# Reaching a set refractive index in GaAg2BS4 (I-4) by varying the share of S replaced by Se

I looked for the share of S replaced by Se at which the refractive index of GaAg2BS4 (I-4) hits 2.701 (tolerance 0.010), using r2SCAN in the unnamed plane-wave code. Runs are only available at 0, 25, 50, 75 and 100 %.

A first run at 75 % gives 2.763. Too high, but one run can't show which way to move. A second run at 100 %: 2.822. A linear estimate from the last two runs points to about 49 %, so I ran the nearest setting, 50 %: 2.705. That meets the target of 2.701 within the tolerance, so no further runs are needed.